Among 14 crystals of three elements, the one with a minimum direct gap of 3.237 eV, within 0.080 eV, is sought. The minimum direct gap is calculated for one candidate at a time, with LDA in Quantum ESPRESSO. For the structures, an earlier relaxation with r2SCAN+rVV10 was used.

For each candidate, the mean atomic mass is known in advance. The values are as follows.

```
candidate,mean atomic mass (u)
SiPb5O8 (P-1),85
ZnSn3O4 (P4mm),61
W3Te5S (Cm),136
Ge3PbSe4 (Pm),93
InB2N3 (Fmm2),30
Sn2OF2 (C2/m),58
PbSb2Te4 (R-3m),137
TiGeO3 (R-3),34
ReNCl4 (I4),57
SnPb5O8 (P-1),92
W3Te5O (Cm),134
GaBN2 (Aem2),27
GaBN2 (P-62m),27
W3Te5Se (Cm),141
```

Earlier results for crystals of three elements show that those with a higher mean atomic mass mostly have a smaller minimum direct gap. This is used to guide the choice. For W3Te5O, taken first, a minimum direct gap of 0.881 eV is found. This is too low. So a crystal with a lower mean atomic mass is taken next: GaBN2 (Aem2), with 27 u. It gives 3.287 eV. The target of 3.237 eV is met by this crystal. The search stops here.